Question: which pressure gives PtSe2 (CdI2 type) a volume per atom of 19.235 Å³, within 0.020 Å³? It is answered by runs with PBE+D3(BJ) in GPAW. Runs can be done only at 0, 0.5, 1, 1.5 and 2 GPa.

Starting at 0 GPa, the result is 19.733 Å³.

Next step: 1 GPa, chosen because the value is too high and pressure lowers the volume per atom. This run gives 19.439 Å³.

Next comes 1.5 GPa, the available setting nearest to 1.69 GPa, where a straight line through the last two runs reaches the target. It gives 19.308 Å³.

The straight line through the last two points meets the target near 1.78 GPa. Next, then, is 2 GPa, with 19.184 Å³.

The target of 19.235 Å³ lies between the results for 1.5 GPa and 2 GPa, which are neighbouring settings, but neither result is within the tolerance. The closest is 2 GPa, with 19.184 Å³. A straight line between the two results reaches the target at about 1.79 GPa.

All runs described above are listed below in the order in which they were made.

| pressure (GPa) | volume per atom (Å³) |
|---|---|
| 0 | 19.733 |
| 1 | 19.439 |
| 1.5 | 19.308 |
| 2 | 19.184 |